Looking among 16 films that contain hafnium for a surface energy of 2.26 J/m² within 0.09 J/m². Surface energy is calculated for one candidate at a time, with PBEsol in Quantum ESPRESSO. Mean nearest-neighbour distance for each candidate, from earlier calculations:

| candidate | crystal structure | film | mean nearest-neighbour distance (Å) |
|---|---|---|---|
| HfTiO4(100) | C2/m | 10.1 Å | 1.94 |
| Hf3C2N(001) | Immm | 19.4 Å | 2.24 |
| HfTiN2(010) | Pmmn | 6.6 Å | 2.11 |
| ZrHfN2(001) | I4_1/amd | 6.8 Å | 2.20 |
| ZrHf2Ti2N5(110) | I4/mmm | 4.4 Å | 2.13 |
| ZrHf(11-20) | WC type | 4.8 Å | 2.94 |
| ZrHf3N4(11-20) | R-3m | 4.8 Å | 2.19 |
| HfTiNbC3(110) | I4mm | 6.7 Å | 2.15 |
| BaLa2HfO6(001) | P2_1/c | 8.7 Å | 2.17 |
| Zr3HfN4(11-20) | P-6m2 | 7.9 Å | 2.16 |
| HfTiSi4(010) | Amm2 | 5.4 Å | 2.51 |
| Hf2TiN3(001) | Immm | 4.7 Å | 2.14 |
| HfTa3(010) | Cmmm | 11.8 Å | 2.82 |
| Hf2Ti2NbC5(010) | Imm2 | 6.7 Å | 2.17 |
| Zr2HfCN2(010) | Imm2 | 4.6 Å | 2.20 |
| HfMoO5(010) | Cm | 9.6 Å | 1.85 |

For films that contain hafnium, earlier results link a larger mean nearest-neighbour distance mostly to a higher surface energy, which guides the next choice.

First candidate: ZrHfN2(001), surface energy 1.65 J/m². The value lies below the target, and a candidate with a larger mean nearest-neighbour distance is taken: HfTiSi4(010) (2.51 Å), which gives 2.26 J/m². This crystal meets the target of 2.26 J/m² within tolerance. Search ends.